### ZrBr4 (P2/c): finding the biaxial strain in the (001) plane that gives the wanted strain normal to the plane

We look for the biaxial strain in the (001) plane at which the strain normal to the plane of ZrBr4 (P2/c) reaches 2.673 %, within 0.200 %, and answer this with r2SCAN+D3(BJ) calculations in VASP 6.6.1. We restrict the search to -3, -1.5, +1.5 and +3 %, since the setup allows runs at these settings only.

The first result is −1.269 %, at +3 %. The last run leaves the value too low. It is known that a crystal that is stretched in a plane usually gets thinner across it. Accordingly, the next run takes +1.5 %, giving −0.658 %. Still short of the target, we push further to −3 %, which gives 2.721 %. That meets the tolerance, and the search for 2.673 % ends here.

The following table collects every run from the steps above in the order we carried them out.

```
strain (%),normal strain (%)
3,-1.269
1.5,-0.658
-3,2.721
```